Target: a maximum zone-centre phonon frequency without LO shift of 252.11 cm⁻¹, within 20.00 cm⁻¹, among 8 crystals of space group I4/mmm. Each candidate is calculated in turn with PBEsol in the unnamed plane-wave code. The table lists the mean nearest-neighbour distance of the candidates, taken from earlier calculations.

| candidate | mean nearest-neighbour distance (Å) |
|---|---|
| Ti6Ta | 2.7869 |
| YC2 | 1.6747 |
| NbRu2N3 | 2.0913 |
| InAuSn | 2.8403 |
| ZrHf2C3 | 2.3021 |
| ZrCr2N3 | 2.0265 |
| PtRhIr2 | 2.7119 |
| AgAuSn | 2.7691 |

In crystals of space group I4/mmm, earlier results link a larger mean nearest-neighbour distance mostly to a lower maximum zone-centre phonon frequency without LO shift. This trend guides which candidate comes next.

We start with AgAuSn, which gives 148.76 cm⁻¹. The result is too low. Next is PtRhIr2, whose mean nearest-neighbour distance is smaller (2.7119 Å), giving 209.17 cm⁻¹. Since the value falls short of the target, ZrHf2C3 follows, with a smaller mean nearest-neighbour distance (2.3021 Å) and a result of 613.88 cm⁻¹. The search closes without a hit. Its rule and the data so far call for a mean nearest-neighbour distance in the range 2.3021 Å to 2.7119 Å to reach 252.11 cm⁻¹. No untried candidate lies in that range. The best result, from three runs, was 209.17 cm⁻¹ for PtRhIr2.